Si4SnC5 (I-4m2): finding the shear strain between [110] and [001] that gives a chosen mean nearest-neighbour distance

I looked for the shear strain between [110] and [001] at which Si4SnC5 (I-4m2) has a mean nearest-neighbour distance of 1.9161 Å, allowing 0.0006 Å either way, and used MACE-MPA-0+D3(BJ) in MACE for every run. The settings are limited to 0, +1.12, +2.25 and +3.38 %, so any run has to use one of them.

My first run was at 0 %. It gave 1.9202 Å. The first run, made at the limit of the available settings, produced a value that was too high. All remaining candidates therefore lay on one side of it, and of these I took +2.25 %, which gave 1.9143 Å. Following a straight line through the last two runs leads to about +1.6 %. The nearest available setting, +1.12 %, gave 1.9172 Å. This search ended without a match. +1.12 % and +2.25 % are next to each other among the available settings, and their results enclose 1.9161 Å, yet both fall outside the tolerance. I record +1.12 % as the closest, with 1.9172 Å. Interpolating linearly between them puts the target at about +1.5 %.